We search 12 films with (100) faces for one with an ionisation energy of 6.88 eV, within 0.09 eV, and calculate each candidate in turn with HSE06@PBE in GPAW 26.7.0. All structures come from a prior relaxation with PBE. The table below lists the band gap of each candidate from earlier calculations.

```
candidate       crystal structure                    film  band gap (eV)
ZnCd2Se3(100)               I-4m2                   4.3 Å           2.76
Ga2AsP(100)                  C2/m                  13.1 Å           0.70
Nb2O5(100)                   C2/m                  19.4 Å           3.38
Si4GeSn(100)                 Imm2         4.0 Å, H-capped           2.26
Si5Ge(100)                   Imm2         3.9 Å, H-capped           2.87
LaAl2BiO6(100)              I-42m                  10.7 Å           3.83
Ga2SeS2(100)                 Imm2                   3.7 Å           3.46
Al3B2P5(100)                 Imm2                   7.2 Å           1.68
Si2Ge3Sn(100)               I-4m2         8.2 Å, H-capped           1.49
Al2O3(100)                   C2/m                   5.8 Å           5.98
GeSe2(100)                   Fdd2                  12.7 Å           1.84
Ga2InAsP2(100)                  –  8 Å, As at the surface           1.93
```

Among films with (100) faces, a larger band gap mostly goes with a higher ionisation energy, according to earlier results. This guides which candidate we try. We start with Ga2AsP(100), which gives 4.81 eV. We need a higher result, so we take Nb2O5(100), with a larger band gap of 3.38 eV. The calculation gives 7.06 eV. The result is too high. Next comes Si5Ge(100), whose band gap is smaller at 2.87 eV, and it yields 5.52 eV. This search finds no match. Going by the results and the rule that guides the search, the wanted band gap lies between 2.87 eV and 3.38 eV. None of the candidates we have not yet tried fall in that window. The best result remains Nb2O5(100)'s, at 7.06 eV.